## A search over crystals of space group I-4m2 that contain tellurium for a set Young's modulus

The task is to find, among 13 crystals of space group I-4m2 that contain tellurium, a crystal whose Young's modulus is 73.76 GPa. A deviation of 2.00 GPa is allowed. The calculations use PBEsol in the unnamed plane-wave code, one crystal after another. Earlier calculations give the mean nearest-neighbour distance of each candidate. They are listed below.

| candidate | mean nearest-neighbour distance (Å) |
|---|---|
| In2CuAsTe2 | 2.5985 |
| Be4CdTe5 | 2.4737 |
| Al2CuAsTe2 | 2.5062 |
| MgZn2Hg2Te5 | 2.7099 |
| ZnCd4Te4Se | 2.7123 |
| Mg3Te2Se | 2.6896 |
| Mg5Te4S | 2.6942 |
| Cd5TeSe2S2 | 2.6030 |
| Mg2Cd3Te5 | 2.7956 |
| Cd3Te2Se | 2.7311 |
| Zn3Te2Se | 2.5462 |
| MgZn4Te5 | 2.6467 |
| Mg2Zn2CdTe5 | 2.7024 |

What do earlier results tell us? For crystals of space group I-4m2 that contain tellurium, the Young's modulus is mostly lower when the mean nearest-neighbour distance is larger. We pick candidates with this in mind. For Cd3Te2Se, the first candidate, we get 38.98 GPa. The value is below the target. The next candidate should have a smaller mean nearest-neighbour distance. We take Al2CuAsTe2, whose mean nearest-neighbour distance is 2.5062 Å. The result is 75.06 GPa. So this is the crystal we wanted. The search took two runs.